### Finding the pressure that gives W2Te3Se (P-3m1) a target lattice parameter c

The question is at which pressure the lattice parameter c of W2Te3Se (P-3m1) reaches 26.445 Å, within 0.040 Å. I answered it with PBE+D3(BJ) calculations in GPAW. My runs are limited to 0, 1, 2 and 4 GPa, with nothing in between.

First I tried 0 GPa. That gives 26.952 Å. So far the value is too high. We know that pressure usually shortens the lattice parameters, so the next setting I tried was 1 GPa. It gave 26.669 Å. A straight line through the last two runs reaches the target at about 1.8 GPa. The nearest setting I can use is 2 GPa, which gives 26.447 Å. That falls inside the tolerance, and the search took three runs in total.